This section looks for the share of O replaced by S at which AlInO3 (R32) has a lattice parameter a of 5.91 Å. A deviation of 0.06 Å is allowed. The calculations use r2SCAN+D3(BJ) in the unnamed plane-wave code. We were limited to runs at 0, 66.7, 83.3 and 100 %.

The first calculation is at 100 %. The result is 6.31 Å. A value above the target at the end of the range leaves only one direction open. The run with 83.3 % comes next and gives 6.14 Å. A straight line through the last two runs reaches the target at about 61 %. The nearest available setting is 66.7 %. It gives 5.93 Å. The search ends here. The setting 66.7 % gives 5.93 Å, which meets the target.